This search covers 16 crystals of four elements and looks for a degree of spin polarisation near the Fermi level of 33.5 % within 3.0 %, using r2SCAN as implemented in VASP for one candidate after another.

For each candidate, the mean nearest-neighbour distance is known from earlier calculations and is given in the following table.

```
candidate           mean nearest-neighbour distance (Å)
Ti2FeRuO6 (Cm)                                     1.87
Al4CoPtRh2 (Cmmm)                                  2.54
Ca2LiRuO6 (I4/m)                                   1.99
SrMnNiAs2 (I-4m2)                                  2.60
La3V3Tl2C2 (P-4m2)                                 2.47
Ba2NbFeO6 (P4/mmm)                                 2.15
Mn2AlGaSn2 (P4mm)                                  2.69
Cs2TiPCl (P-6m2)                                   3.03
Sr2TiRuO6 (P4/mmm)                                 2.11
Sr2RuSnO6 (Fm-3m)                                  2.16
Sr2NbRuO6 (P4/mmm)                                 2.12
Sr2OsGeO6 (Fm-3m)                                  2.07
CoCuAgIr (P3m1)                                    2.61
Co5IrWMo (Amm2)                                    2.51
Al2Ni2Cu3Ag3 (Pm)                                  2.55
V2IrRuO6 (R3)                                      1.98
```

Among crystals of four elements, a larger mean nearest-neighbour distance mostly goes with a lower degree of spin polarisation near the Fermi level, according to earlier results. This tells us where to look first. Our first calculation is for La3V3Tl2C2: 60.9 %. That is too high, so next we take a crystal with a larger mean nearest-neighbour distance: Mn2AlGaSn2, whose mean nearest-neighbour distance is 2.69 Å. It gives 34.2 %. The result lies within the tolerance, so this crystal is the one we wanted.